Calculations with HSE06 in VASP are used to locate the pressure at which CuBiSeO (P4/nmm) has a band gap of 1.30 eV, within 0.01 eV. Structural relaxation preceded these calculations and was performed with r2SCAN. Calculations are available only at 0, 2.5, 5, 7.5 and 10 GPa.

The first run, at 5 GPa, gives 1.24 eV. Since the result is too low and its dependence on the setting is not yet known, a second run follows at 2.5 GPa. It yields 1.17 eV. From a linear estimate through the last two points, the target lies at about 7.1 GPa. The next run therefore uses 7.5 GPa and gives 1.30 eV. This satisfies the tolerance around the target 1.30 eV, and the search concludes after three runs.